Calculations with LDA in SIESTA 5.4.2 were used to find the biaxial strain in the (001) plane at which Si5GeN8 (Pm) has a minimum direct gap of 4.047 eV, within 0.020 eV. All structures used here had first been relaxed with PBE. The answer has to be looked for among -1.5, -0.75, 0, +0.75 and +1.5 %, since runs are possible at these settings only.

First, a run at +0.75 % was made, giving 3.863 eV.
Too low a value was obtained, and one run does not show which way to go. A second run at -0.75 % gave 4.043 eV.
With this result the target of 4.047 eV is reached within the tolerance, and the search was ended after two runs.